Our task is to find the biaxial strain in the (001) plane at which MgCd5Te3S3 (Pm) has a volume per atom of 30.743 Å³, within 0.070 Å³. We shall do this by running PET-OMat-S calculations in UPET. You cannot pick any setting you like, though. A run can be carried out at 0, +1.2, +2.4 and +3.6 % only.

At 0 %, the first run comes out at 30.283 Å³. With the value currently too low, we can use the fact that stretching a crystal usually gives it more volume. This points us to +2.4 %, which gives 31.190 Å³. If we draw a straight line through the last two results, it meets the target at roughly +1.2 %. We therefore run at +1.2 %, the closest available setting, and get 30.741 Å³. That is close enough. The answer is +1.2 %, giving 30.741 Å³, found in three runs.

The table below lists every run described above, in the order in which they were carried out.

```
strain (%)  volume per atom (Å³)
0                         30.283
2.4                       31.190
1.2                       30.741
```